## A worked example: biaxial strain in the (010) plane and the in-plane stress of WSnO5 (Amm2)

Our question: at what biaxial strain in the (010) plane does the in-plane stress of WSnO5 (Amm2) reach 4.426 GPa, within 0.800 GPa? We answer it with PBEsol calculations in VASP 6.6.1. We can only run the calculation at a fixed set of settings. These are -2, -1, +1 and +2 %.

Our starting point is −1 %. There the value is −4.351 GPa.

We are too low at the moment. Recall that more stretching needs more tensile stress. This points us to +1 %, which gives 4.019 GPa.

That meets the tolerance. No further runs are needed.